# Searching crystals of space group P-3m1 for a target formation energy

The search covers 11 crystals of space group P-3m1 and seeks a formation energy of 0.6732 eV/atom, within 0.0600 eV/atom. The formation energy of each candidate is calculated separately with MACE-MPA-0 in MACE.

The following table reports the mean nearest-neighbour distance of each candidate from earlier calculations.

| candidate | mean nearest-neighbour distance (Å) |
|---|---|
| Rh3Si2 | 2.423 |
| Fe3Co2Pt | 2.489 |
| ZrCrN2 | 2.173 |
| Hf3CN2 | 2.273 |
| HfMo2N3 | 2.218 |
| FeMoP2 | 2.296 |
| Pt2Ru3 | 2.559 |
| EuCd2Sb2 | 2.986 |
| Zr3HfCr2N6 | 2.211 |
| Ca2SiO4 | 1.814 |
| Ti4In2BO | 2.356 |

Among crystals of space group P-3m1, a larger mean nearest-neighbour distance mostly goes with a higher formation energy, according to earlier results. The search makes use of this.

The calculation for Fe3Co2Pt, taken first, yields -0.0552 eV/atom. Because the result is too low, Pt2Ru3 is calculated next. Its mean nearest-neighbour distance of 2.559 Å is larger, and it yields 0.6456 eV/atom. This crystal fulfils the condition, which concludes the search.